The aim is to find the biaxial strain in the (001) plane at which the density of Al5Ni3 (P4/mmm) reaches 5.045 g/cm³, within 0.003 g/cm³. Calculations with PBEsol in VASP 6.6.1 answer this. Each calculation must use one of the settings -2, -1, 0, +1 and +2 %. Settings outside this list are not available.

The search begins at 0 %, which gives 5.072 g/cm³.

The value obtained so far was too high. It is known that stretching a crystal usually lowers its density. The next run therefore used +2 %, on the side this points to. It gave 5.044 g/cm³.

The target was 5.045 g/cm³, and this result lies within the tolerance. The search therefore ends.